Which of 12 crystals that contain selenium has a minimum direct gap of 0.989 eV within 0.100 eV? Minimum direct gap is calculated one candidate at a time with PBE0 in VASP. Structures were relaxed beforehand with PBEsol.

Already known mean atomic mass per candidate:

```
candidate,mean atomic mass (u)
CdHgTeSe (R3m),129.9
Zn3Be2SeS4 (R3m),42.1
Cd2Sn4Se3S3 (P2/m),86.1
Cd4TeSe2S (P3m1),95.9
Zn4Te2SeS (Amm2),78.5
Cd4TeSeS2 (P3m1),90.0
Cd2Hg2SeS3 (P3m1),100.1
OsSe2 (Pnnm),116.1
RbK3Na4Se4 (P-43m),50.9
CdHgTeSe (P3m1),129.9
GaIn2Cu3Se6 (P-4m2),80.3
CdHgSeS (P3m1),106.0
```

For crystals that contain selenium, earlier results link a higher mean atomic mass mostly to a smaller minimum direct gap. The choice of candidates follows this. For CdHgSeS, the first candidate, minimum direct gap is 1.456 eV. The result is too high, which points to a higher mean atomic mass. The next candidate is therefore CdHgTeSe (R3m), with a mean atomic mass of 129.9 u, and it gives 0.949 eV. This crystal is the one looked for, and the search ends here.